**Setting the mean nearest-neighbour distance of TiWO5 (Amm2) by variation of biaxial strain in the (001) plane**

The question is at which biaxial strain in the (001) plane the mean nearest-neighbour distance of TiWO5 (Amm2) reaches 1.8898 Å, within 0.0020 Å. Calculations with PET-OMAD-S in UPET are used to answer it. The accessible settings are limited to -2.4, -1.2, 0, +1.2 and +2.4 %, and the answer is therefore confined to these values.

Starting at 0 %, the calculation yielded 1.8823 Å. The present result is too low, and because stretching a crystal usually moves its atoms apart, the appropriate side of the range is clear. The next run, at +1.2 %, returned 1.8948 Å. The target of 1.8898 Å is bracketed by the results for 0 % and +1.2 %, which are neighbours among the available settings. Both miss the tolerance, so no setting is accepted. The result for +1.2 % is the closest, at 1.8948 Å. By linear interpolation the target would be reached at about +0.7 %.